We look for the thickness of a film with (11-20) faces at which the electron affinity of MgHgO2 (P3m1) reaches 5.1 eV, within 0.1 eV, and answer this with PBEsol calculations in Quantum ESPRESSO 7.5. We restrict the search to 5.1, 6.7, 8.4 and 10.1 Å, since the setup allows runs at these settings only.

We begin with a run at 5.1 Å, which gives 4.2 eV.

At the outermost setting the first run gives a value that is too low. The remaining candidates all lie on one side, and the next run, with 8.4 Å, gives 5.1 eV. This is within the tolerance, so the search ends.